### A worked example: share of Se replaced by Te and the band gap of GeSe (single layer)

For GeSe (single layer), we look for the share of Se replaced by Te that gives a band gap of 0.84 eV (within 0.01 eV). Calculations with WC in FLEUR will tell us. All structures had already been relaxed with PBE. The calculations here used those structures. The available settings are 0, 25, 50, 75 and 100 %. No values in between can be computed here.

First try: 0 %. This gives 1.10 eV. We started at the extreme setting. The value was too high. So we can only move in one direction, and 50 % comes next. It gives 0.95 eV.

Draw a straight line through the last two runs. It reaches the target at about 87 %. The nearest available setting is 75 %. It gives 0.89 eV. A linear estimate gives about 96 %. We pick 100 %, the closest available setting. The run gives 0.85 eV. That is within the tolerance, so the search ends.